The question is at which biaxial strain in the (10-10) plane the density of InN (wurtzite) comes to 6.65 g/cm³, within 0.02 g/cm³. It was answered by calculations with PET-OMat-S using UPET. No settings other than -4.5, -3, -1.5 and 0 % can be used in the calculations.

At −4.5 %, the first calculation yielded 7.01 g/cm³. Because stretching a crystal usually lowers its density, a value that is too high indicates on which side the next setting should lie. Accordingly, −1.5 % was tried, with a result of 6.77 g/cm³. According to a straight line through the two latest results, the target lies at about 0.0 %. At 0 %, the nearest possible setting, 6.65 g/cm³ was obtained. The value agrees with the target of 6.65 g/cm³ within the tolerance, and the search was therefore stopped after three runs.

The calculations described above are collected in the table that follows, in the order in which they were made.

<table>
<tr><th>strain (%)</th><th>density (g/cm³)</th></tr>
<tr><td>−4.5</td><td>7.01</td></tr>
<tr><td>−1.5</td><td>6.77</td></tr>
<tr><td>0</td><td>6.65</td></tr>
</table>